Our question is simple to state: what share of Ti replaced by Zr brings the lattice parameter a of HfTi3O8 (C222) to 5.393 Å, to within 0.010 Å? Calculations with PBEsol in VASP 6.6.1 will tell us. Runs are available at 0, 33.3, 66.7 and 100 % and at no other settings.

A first calculation at 100 % yields 5.648 Å. The value from the first run, made at the end of the range, is too high. The remaining settings all lie on one side, so 33.3 % comes next. It yields 5.491 Å.

We moved in the right direction, just not far enough. At 0 % we get 5.397 Å. This lies within the tolerance, so we are done.